## Screening crystals that contain zinc for a specified volume per atom

Target: a volume per atom of 20.291 Å³ ± 0.400 Å³. Candidates: 11 crystals that contain zinc. Method: MACE-MPA-0, MACE, one candidate per run. For each candidate the mean atomic mass is known in advance. The table gives these values.

| candidate | mean atomic mass (u) |
|---|---|
| Mg3Zn2Se5 (C2/m) | 60 |
| Sc2ZnSiO6 (P-6m2) | 28 |
| Mg6ZnSnSe8 (C2/m) | 60 |
| Zn3Cd2O5 (Imm2) | 50 |
| Hf2ZnHgO6 (R32) | 72 |
| MgZn3Cd2O6 (Cm) | 45 |
| ScZnAlC2 (P-4m2) | 32 |
| ZnS (wurtzite) | 49 |
| LaZnAgAs2 (P3m1) | 92 |
| Zn3SO2 (Cmc2_1) | 43 |
| Zn2Ge2Sb3P (C2) | 84 |

Among crystals that contain zinc, earlier calculations indicate that a higher mean atomic mass usually goes with a larger volume per atom, and the search is guided accordingly.

1. The search starts with ScZnAlC2, which gives 13.550 Å³.
2. The result falls short of the target. The next candidate therefore has a higher mean atomic mass: Mg3Zn2Se5 (60 u), which gives 20.216 Å³.

The crystal sought has thus been found, and the search is complete.